Which of 13 crystals of three elements has a minimum optical phonon frequency of 183.2 cm⁻¹, to within 5.0 cm⁻¹? To answer this, the minimum optical phonon frequency is calculated for one candidate at a time, with PBE in VASP. For each candidate, the bulk modulus is already known from previous calculations. These values are collected below.

| candidate | structure | bulk modulus (GPa) |
|---|---|---|
| TiCo2Hg | Heusler | 170.44 |
| MnSiO4 | Cmmm | 246.95 |
| NiMoSi | half-Heusler | 178.31 |
| Al4GaP5 | I-4 | 81.52 |
| LiMgSb | half-Heusler | 39.49 |
| HgCdSe2 | R3m | 43.70 |
| NiRuSi2 | Pmn2_1 | 194.41 |
| Ga2In3As5 | Cm | 52.44 |
| Hf3CN2 | P-3m1 | 252.28 |
| InCdAg2 | Pmm2 | 65.01 |
| Si3Ge2Sn | Imm2 | 66.53 |
| Al4CuRh | I422 | 116.00 |
| ZrTi2N3 | Immm | 257.69 |

Earlier results for crystals of three elements show that those with a higher bulk modulus mostly have a higher minimum optical phonon frequency. This guides the choice of the next candidate.

Starting with Al4CuRh, we obtain a minimum optical phonon frequency of 136.1 cm⁻¹. That is too low, so the next candidate is a crystal with a higher bulk modulus: TiCo2Hg, whose bulk modulus is 170.44 GPa. It gives 183.6 cm⁻¹. Since this agrees with 183.2 cm⁻¹, the crystal sought has been found, after two runs.